**Dependence of the density of MoP (WC type) on biaxial strain in the (0001) plane**

We sought the biaxial strain in the (0001) plane at which the density of MoP (WC type) reaches 7.261 g/cm³, within 0.020 g/cm³, using PET-OMat-S calculations in UPET. Only the settings -1.2, 0, +1.2 and +2.4 % can be computed.

The starting point was -1.2 %, which gave 7.394 g/cm³. So far the result is too high. It is known that stretching a crystal usually lowers its density. The search therefore moves to 0 %. There the value is 7.271 g/cm³. This run, at 0 %, gave 7.271 g/cm³ and met the target. In total, the search took two runs.